Strain along [0001] under uniaxial stress and the band gap of SiO2 (P3_221)

The question addressed here is at which strain along [0001] under uniaxial stress the band gap of SiO2 (P3_221) comes to 8.204 eV within 0.009 eV. Calculations with PBE0@PBE in GPAW provide the answer. All structures had been relaxed with PBE prior to the calculations reported here. Runs can be carried out at 0, +1, +2 and +3 %, and at no other setting.

Starting at +2 %, the calculation returns 8.233 eV. To learn which way to move from a value above the target, a second calculation is carried out at +1 %. It gives 8.273 eV. A linear estimate from the last two results places the target near +2.7 %. The closest setting available, +3 %, yields 8.186 eV. No available setting meets the target within the tolerance. The target of 8.204 eV lies between the results for the neighbouring settings +2 % and +3 %, but neither result is close enough. The nearest is +3 %, with 8.186 eV, and a linear interpolation between the two reaches the target at about +2.6 %.